# Biaxial strain in the (001) plane as a control on the in-plane stress of BaZrO3 (cubic perovskite)

Using PBE in VASP 6.6.1, we searched for the biaxial strain in the (001) plane giving an in-plane stress of -5.277 GPa for BaZrO3 (cubic perovskite), to within 1.000 GPa. Runs were possible only at -3, -1.5, +1.5 and +3 %.

The first run, at +1.5 %, gave 4.508 GPa. The result so far was too high. It is known that more stretching needs more tensile stress, so -3 % was chosen next and gave -11.547 GPa. A linear estimate from the last two runs put the target near -1.2 %, so we ran at -1.5 %, the closest setting available. It gave -5.310 GPa. That result lay close enough to the target of -5.277 GPa, so no further runs were made.